## Adjusting biaxial strain in the (0001) plane to bring SiC (P6_3mc) to a target density

Target for SiC (P6_3mc): a density of 3.13 g/cm³, within 0.01 g/cm³. I vary the biaxial strain in the (0001) plane and calculate each setting with LDA in CP2K. The settings available to me are 0, +1.5, +3 and +4.5 %, and no others.

First run at +1.5 %: 3.22 g/cm³. Stretching a crystal usually lowers its density. With the current value too high, that points me to +4.5 %, and the run there gives 3.05 g/cm³. The linear estimate from the last two runs is about +3.1 %. Nearest setting available: +3 %. Result: 3.13 g/cm³. That is within the tolerance, so I stop here after three runs.